### Screening crystals of space group Pnma for a target volume per atom

This entry searches 16 crystals of space group Pnma for one with a volume per atom of 8.61 Å³, within 1.00 Å³. Each candidate is calculated in turn with SevenNet-0+D3(BJ) in SevenNet.

The table below gives the known mean atomic mass for each candidate.

| candidate | mean atomic mass (u) |
|---|---|
| AsPO4 | 28.32 |
| NbAsO5 | 35.40 |
| Bi2S3 | 102.83 |
| BaBr2 | 99.05 |
| Ca2Si | 36.08 |
| Sb2Te3 | 125.26 |
| BiSI | 122.65 |
| MgSiO3 | 20.08 |
| H3OF | 7.60 |
| CaCO3 | 20.02 |
| BiSCl | 92.16 |
| CsPbBr3 | 115.96 |
| ZrO2 | 41.07 |
| SbSCl | 63.09 |
| SbSBr | 77.91 |
| Li3AsO4 | 19.97 |

Earlier results for crystals of space group Pnma show that those with a higher mean atomic mass mostly have a larger volume per atom, which helps guide the choice.

The first candidate is BaBr2, and its volume per atom comes out as 34.08 Å³. That is above the target. Next comes H3OF, with a lower mean atomic mass of 7.60 u, and it gives 8.04 Å³. So this is the crystal in question, and the search stops after two runs.